At which biaxial strain in the (001) plane does the mean nearest-neighbour distance of Na2S (antifluorite) equal 2.8668 Å, within 0.0020 Å? The question is answered by PBE calculations in ABINIT. The admissible settings for a run are limited to -1.6, -0.8, 0, +0.8 and +1.6 %.

The search begins at 0 %, where the result is 2.8547 Å. At this stage the result was too low. It is known that stretching a crystal usually moves its atoms apart. Accordingly, the search moved to +1.6 %, where the calculated value was 2.8768 Å. Drawing a straight line through the two latest results gives about +0.88 % for the target. The run is made at +0.8 %, the nearest available setting, and yields 2.8656 Å. This result lies within the tolerance, and the search ended.